### Among crystals that contain indium, a crystal with the wanted effective hole mass

Which of 12 crystals that contain indium has an effective hole mass of 0.209 mₑ, within 0.030 mₑ? To answer this, we run GLLB-SC calculations in GPAW, one candidate at a time. The crystal structures come from an earlier relaxation with PBEsol. Earlier calculations supply the band gap for all candidates, and I list them here.

```
candidate   structure  band gap (eV)
InAlSb2         I-42d          1.299
Al4GaInAs6       P3m1          1.321
NbInC2         P6_3mc          0.950
AlGaInB5N8         Pm          4.087
Al3InN4          P3m1          2.652
AlGa2InP4       P-4m2          2.375
GaIn3P4          Amm2          1.367
GaIn4AsP4          Cm          1.163
Al3InN4            Pm          3.617
Sc3InN4          Cmmm          2.363
Al4GaInSb6       P3m1          0.669
AlInCdTe4         I-4          2.021
```

Among crystals that contain indium, a larger band gap mostly goes with a larger effective hole mass, according to earlier results. This guides which candidate I pick next. Our first calculation treats Sc3InN4 and gives an effective hole mass of 0.575 mₑ. Because the result is too high, we move to a smaller band gap and choose GaIn4AsP4 (1.163 eV). Its result is 0.175 mₑ. Drawing a straight line through the last two points, we find the target at a band gap of roughly 1.265 eV. We choose InAlSb2, whose band gap of 1.299 eV lies closest, and obtain 0.138 mₑ. For InAlSb2, the result departs from the target, which the rule of thumb does not predict. Other factors besides the band gap play a role, so we continue. To raise the result, we look for a crystal with a larger band gap. GaIn3P4, at 1.367 eV, gives 0.218 mₑ. That is close enough to 0.209 mₑ, and the search ends with this crystal.